We search for the strain along [001] under uniaxial stress that brings the uniaxial stress of MoSi2 (I4/mmm) to -13.550 GPa, within 1.000 GPa, using PET-MAD-S 1.6 calculations in UPET. The available settings are limited to -2.4, -1.2, +1.2 and +2.4 %.

The first run, at +2.4 %, gives 9.713 GPa. The value so far is too high. Since more stretching needs more tensile stress, the next setting is +1.2 %, which gives 5.305 GPa.

The last step went the right way but not far enough, so -2.4 % is next. It gives -13.914 GPa. This lies within the tolerance, and the search is complete. Exactly -13.550 GPa corresponds, by interpolation, to about -2.33 %.

The runs, listed in the order in which they were made:

```
strain (%)	uniaxial stress (GPa)
2.4	9.713
1.2	5.305
-2.4	-13.914
```